# Crystals of space group Imm2: selection of a crystal with a given effective hole mass

The aim is to identify which of 13 crystals of space group Imm2 has an effective hole mass of 0.90 mₑ, within 0.08 mₑ. The effective hole mass is calculated for one candidate at a time with PBEsol in VASP. The table below lists the band gap of the candidates, as determined in earlier calculations.

```
candidate     band gap (eV)
AlGaTlP3               0.84
AlGa4As5               0.61
YScAl3N5               0.94
AlGa2N3                2.44
YGaCu2O4               1.24
ZrHfTi2O8              2.34
Sc2Ga3Sb5              0.40
Y2ScAlInN5             0.76
Al5As4P                1.29
Ta2Sn2Pb4O13           1.42
Cd3Te2S                0.49
Al2BSbAs2              0.73
BaSc2TiO6              2.74
```

In earlier results for crystals of space group Imm2, the band gap and the effective hole mass mostly rise together: a larger band gap goes with a larger effective hole mass. This trend is used in selecting the next candidate. Ta2Sn2Pb4O13 was calculated first and yielded 1.24 mₑ. Since the value was above the target, YGaCu2O4 was tried next, with a smaller band gap of 1.24 eV. The result was 3.08 mₑ. Contrary to expectation, YGaCu2O4 gave a result further from the target, so the band gap cannot serve as the sole guide. Further candidates are considered. As the last result is too high, Sc2Ga3Sb5, with a smaller band gap (0.40 eV), was calculated next and gave 0.90 mₑ. With this result inside the tolerance, the search among the crystals was concluded after three runs.